Share of Ga replaced by Sc as a means of setting the density of GaN (wurtzite)

The question addressed here is what share of Ga replaced by Sc gives GaN (wurtzite) a density of 5.765 g/cm³, within 0.200 g/cm³. It is answered by a sequence of PBEsol calculations in the unnamed code. Calculations are available only at the following settings: 0, 33.3, 66.7, 83.3 and 100 %.

A first calculation at 100 % returns 3.725 g/cm³. At the extreme setting used first, the value was too low. This leaves only the settings on one side to be tried. The run at 66.7 % gives 4.491 g/cm³.

Linear estimation from the two latest results suggests a setting of about 11 %. The nearest one available, 0 %, returns 6.114 g/cm³. The results at 0 % and 66.7 % bracket the target. A run at 33.3 %, which lies between them, yields 5.128 g/cm³. The search ends without a setting that satisfies the tolerance. The results for 0 % and 33.3 %, which are adjacent among the available settings, bracket the target of 5.765 g/cm³, yet both fall outside the tolerance. The nearest result is 6.114 g/cm³, at 0 %. A straight line between the two points meets the target at approximately 12 %.

The runs described above are listed below in the order in which they were carried out.

```
share replaced (%)  density (g/cm³)
100                           3.725
66.7                          4.491
0                             6.114
33.3                          5.128
```